At which biaxial strain in the (0001) plane does the mean nearest-neighbour distance of Si7C (R3) reach 2.1090 Å, within 0.0010 Å? PET-MAD-S 1.6 calculations in UPET are used to find out. Runs are available only at -0.8, 0, +0.8 and +1.6 %.

At 0 %, the starting point, the result is 2.0919 Å. The current value is too low, and stretching a crystal usually moves its atoms apart. This points to +0.8 % as the next setting. It gives 2.1011 Å. The last two results, joined by a straight line, point to about +1.49 %. We run the nearest available setting, +1.6 %, and obtain 2.1091 Å. This is within the tolerance, and the search ends.